Finding the share of N replaced by C at which YScGa4N6 (Cm) reaches a target gap between filled and empty levels

At which share of N replaced by C does the gap between filled and empty levels of YScGa4N6 (Cm) reach 0.006 eV, within 0.100 eV? We answer this with PBE calculations in Quantum ESPRESSO 7.5. The choice is limited to 0, 5.56, 8.33 and 16.67 %. A run at a setting in between is not possible.

We start at 8.33 %. The result is 0.290 eV. Too high. With only one point, the direction is unclear. A run at 0 % gives 2.560 eV.

The result moved further from the target. A run on the other side, at 16.67 %, gives 0.000 eV. This is close enough to 0.006 eV. The search ends after three runs.